The task is to find, among 12 crystals that contain germanium, one with a band gap of 2.092 eV within 0.100 eV. The band gap is calculated with PBEsol in Quantum ESPRESSO, candidate by candidate. Relaxation of the structures was done earlier, with PBE. Each candidate's mean atomic mass is known beforehand:

```
candidate,structure,mean atomic mass (u)
GeSnC2,R3m,53.84
SiGeN2O,Cm,28.95
GeSn3O8,R-3,46.40
Ge3SnTe4,Cmmm,105.88
Ni3PdSi3Ge,Pm,54.92
SiGe,Pm,50.36
Ni3PtSi3Ge,Pm,66.01
Si2Ge,P3m1,42.93
Co2Pt4Ge3,Amm2,124.01
SiGeO4,F-43m,27.45
Si2GeSnO8,C2,31.29
Ge3Sn,Pmn2_1,84.15
```

Earlier results for crystals that contain germanium show that those with a higher mean atomic mass mostly have a smaller band gap. This guides the choice.

Ni3PdSi3Ge comes first and gives 0.000 eV.

Too low. We move to a lower mean atomic mass and take SiGeN2O (28.95 u), which gives 3.416 eV.

The last two results, joined by a straight line, point to a mean atomic mass near 39.02 u. Among those left, Si2Ge at 42.93 u is closest, and it gives 0.483 eV.

Linear estimate from the last two results: mean atomic mass about 35.26 u. Nearest remaining: Si2GeSnO8, with 31.29 u, giving 3.284 eV.

The search has ended without a match. The results so far and the search rule put the wanted mean atomic mass between 31.29 u and 42.93 u, but no untried candidate falls in that range. The closest result came from Si2GeSnO8, with 3.284 eV.